Out of 13 crystals that contain tantalum, one with a density of 10.034 g/cm³ is wanted, within 0.400 g/cm³. The density of each candidate is calculated separately, with LDA in GPAW 26.7.0.

Each candidate's mean atomic mass is already available and is shown in the table below.

```
candidate,mean atomic mass (u)
TaPt (Pmma),188
Ti3Ta3SiGe2 (P-62m),96
TaN (zinc blende),97
TaO (rock salt),98
TaCo12Mo3 (R-3m),73
Ta2O5 (I4/mmm),63
Ta2Cu3 (P4/nmm),111
TaSn2Se3S3 (P3m1),83
TaNbSi4 (F222),64
TaCu3Te4 (P-43m),110
Ba4Sc2TaNbO12 (I4/mmm),55
TaSn4SeS9 (P3m1),68
TaSi (I-4m2),105
```

Among crystals that contain tantalum, a higher mean atomic mass has mostly gone together with a higher density in earlier results, and the search uses this to choose the next candidate. The search begins with TaNbSi4. Its density is 7.548 g/cm³. This is too low, so the next candidate has a higher mean atomic mass: TaSn2Se3S3, whose mean atomic mass is 83 u. It gives 6.388 g/cm³. For TaSn2Se3S3, the value moved away from the target rather than toward it. The mean atomic mass is therefore not all that counts, and the search goes on. Since the value is too low, the next choice is Ta2Cu3, with a higher mean atomic mass of 111 u. The result is 13.539 g/cm³. A linear estimate from the last two results places the target near a mean atomic mass of 97 u. The closest remaining candidate is TaN (97 u), which gives 12.675 g/cm³. This is too high, so the next candidate has a lower mean atomic mass: Ti3Ta3SiGe2, whose mean atomic mass is 96 u. It gives 10.301 g/cm³. With this result, the search for a crystal near 10.034 g/cm³ is complete.